For Hg3SeS2 (C2), we look for the biaxial strain in the (001) plane that gives a minimum direct gap of 1.08 eV (within 0.01 eV). Calculations with PBE+D3(BJ) in Quantum ESPRESSO will tell us. Our choice is limited to -1, 0, +1 and +2 %. Any other setting is outside what we can compute.

We start at +1 %. The result is 1.02 eV. That is too low. One run does not tell us which way to go. So we make a second run, at 0 %. It gives 0.97 eV. A linear estimate gives about +2.2 %. We pick +2 %, the closest available setting. The run gives 1.08 eV. That meets the tolerance. No further runs are needed.

Below, each run appears once, in the order in which it was made.

```
strain (%)  minimum direct gap (eV)
1                              1.02
0                              0.97
2                              1.08
```